To find the biaxial strain in the (010) plane at which the strain normal to the plane of Ti3NbO8 (P2/m) comes to -0.7 % within 0.1 %, we ran PBEsol calculations in CP2K 2026.2. The possible settings were -1, -0.5, +0.5 and +1 %, and runs were restricted to these.

The search began at +0.5 %. The result was -0.4 %.

Because a crystal that is stretched in a plane usually gets thinner across it and the last result was too high, the next setting followed directly: +1 %. Its run gave -0.7 %.

With that, the target was met and the search was closed.